The following question is considered: at which pressure is a lattice parameter a of 6.19 Å obtained for AlGaAu6F12 (R-3m), within 0.02 Å? It is answered by calculations with PBEsol in VASP. The settings open to calculation are restricted to 0, 5, 10 and 20 GPa.

The first run, at 0 GPa, gives 6.45 Å. The value obtained so far is too high. Since pressure usually shortens the lattice parameters, the next run is made at 5 GPa, which gives 6.31 Å. A straight line through the last two runs reaches the target at about 9.3 GPa. The nearest available setting is 10 GPa, which gives 6.20 Å. Since this falls within the tolerance, the search is complete, three runs having been made.